The question here is which of 14 crystals that contain lithium has a formation energy of -2.7053 eV/atom, within 0.0800 eV/atom. We calculate the formation energy for one candidate at a time with SevenNet-0+D3(BJ) in SevenNet 0.13.0. Earlier calculations give the mean nearest-neighbour distance for each candidate:

```
candidate           mean nearest-neighbour distance (Å)
LiInO2 (P4_12_12)                                1.9725
LiAgF2 (R-3m)                                    2.0382
Li2AlGaO4 (C222_1)                               1.8224
Li4GeO4 (Cmcm)                                   1.8467
LiLa4GaO8 (C2/m)                                 2.1317
LiTaO3 (R3c)                                     1.9470
Li6LaYP4 (P2/m)                                  2.5406
Li3Cl2F (I4/mmm)                                 2.1316
SrLi3GaTe4 (P-43m)                               2.7649
Li2GePbS4 (I-4)                                  2.3564
Li2Si2O5 (Ccc2)                                  1.6873
LiBiO3 (R-3)                                     2.1068
LiTa2CuO6 (R32)                                  1.9837
LiBr (wurtzite)                                  2.5088
```

Among crystals that contain lithium, a larger mean nearest-neighbour distance has mostly gone together with a higher formation energy in earlier results, which helps guide the choice here.

1. Starting with Li4GeO4, we get -2.1129 eV/atom.
2. That is too high. The next candidate, Li2Si2O5, has a smaller mean nearest-neighbour distance (1.6873 Å) and gives -2.7114 eV/atom.

So this crystal matches within the tolerance, and the search stops here.